We want to know at which share of Ge replaced by Si the density of Ge3Sn (P3m1) comes to 4.608 g/cm³, allowing a deviation of 0.200 g/cm³. Calculations with GFN1-xTB in tblite give the answer. Keep in mind that the settings are fixed in advance. Only 0, 11.1, 55.6 and 100 % can be used.

A first calculation at 11.1 % yields 5.149 g/cm³. The value is above the target. With only one run, the direction is not yet known, so we try 0 % next, which gives 5.346 g/cm³. From the last two runs, a linear estimate gives about 42 %. The run at 55.6 %, the nearest setting available, yields 4.316 g/cm³. Here the search stops without success. The results for the neighbouring settings 11.1 % and 55.6 % fall on opposite sides of 4.608 g/cm³, and both miss the tolerance. The closer one is 55.6 %, at 4.316 g/cm³. A straight-line estimate between them gives about 40 %.